**Finding the biaxial strain in the (001) plane that gives YNbO4 (P2_1/c) the wanted mean nearest-neighbour distance**

This entry searches for the biaxial strain in the (001) plane at which the mean nearest-neighbour distance of YNbO4 (P2_1/c) is 2.0091 Å, allowing 0.0007 Å. PBEsol calculations in VASP supply the values. Runs are possible only at the following settings: -1.2, 0, +1.2 and +2.4 %.

The first run, at −1.2 %, gives 1.9983 Å. The value so far is too low. Since stretching a crystal usually moves its atoms apart, the next run moves to 0 %, which gives 2.0042 Å. From the last two runs, a linear estimate gives +1.0 %. The closest setting available is +1.2 %, and it gives 2.0095 Å. That is close enough to the target of 2.0091 Å, and the search stops after three runs.